The task is to find, among 10 crystals that contain titanium, one with a formation energy of -3.288 eV/atom within 0.050 eV/atom. Each candidate is calculated in turn with PBE in VASP. The mean atomic mass of each candidate is already known:

```
candidate	structure	mean atomic mass (u)
Ti7Cr2Ni9	P-3	53.7
TiZnCu2S4	I-4	46.1
Zr3TiO8	P-4m2	37.5
HfTi2VS8	P2	48.5
Ti6GaPb	Pm-3	70.5
TiAl2Cu	R3m	41.3
DyTiCo11	Imm2	66.0
TiCoGe2	P4/mmm	63.0
TiIn	WC type	81.3
Zr2HfTiS8	P-4m2	55.4
```

Since earlier results for crystals that contain titanium mostly pair a higher mean atomic mass with a higher formation energy, this trend directs the search.

First comes TiCoGe2. Its formation energy is -0.248 eV/atom. Since the value is too high, the search moves to a lower mean atomic mass. The choice is Zr3TiO8 (37.5 u), which gives -3.264 eV/atom. That matches the target of -3.288 eV/atom, and the search stops after two runs.